Selecting a crystal with a target band gap from crystals of four elements

Among 10 crystals of four elements, the aim was to find one with a band gap of 0.9 eV within 0.2 eV. The band gap was calculated for one candidate at a time with HSE06 in VASP. All crystal structures had been relaxed with PBEsol before these calculations. The search was guided by the known mean atomic mass of each candidate, given in the table below.

```
candidate	mean atomic mass (u)
MgTi2GeO6 (R3)	28.87
Ba2CuClO2 (R-3m)	67.61
KLi4NbO5 (P-1)	21.80
NaTi2BiO6 (P4/mmm)	42.37
Cd3HgTe3S (Cm)	119.08
Zn5Te2Se2S (R3m)	77.21
LiMnPO4 (R-3)	22.41
HfCd2SnO6 (Cm)	61.80
Ga2In2As3P (P3m1)	78.10
ZrHfSiO6 (P2)	43.75
```

For crystals of four elements, previous results indicated that a higher mean atomic mass was mostly accompanied by a smaller band gap. This trend was used to choose the next candidate.

Starting with MgTi2GeO6, we obtained 2.5 eV. The value was above the target. A crystal with a higher mean atomic mass, HfCd2SnO6 at 61.80 u, was calculated next and yielded 3.1 eV. Contrary to the expected trend, HfCd2SnO6 gave a value further from the target, which showed that the mean atomic mass was not the sole factor. The search was continued. As the last result was too high, the search moved to a higher mean atomic mass and took Zn5Te2Se2S (77.21 u), giving 1.5 eV. Fitting a straight line to the last two points gave a mean atomic mass of roughly 82.99 u for the target. The candidate nearest to this, Ga2In2As3P (78.10 u), gave 0.9 eV. This matched the target of 0.9 eV within the tolerance, so this crystal was the one being looked for.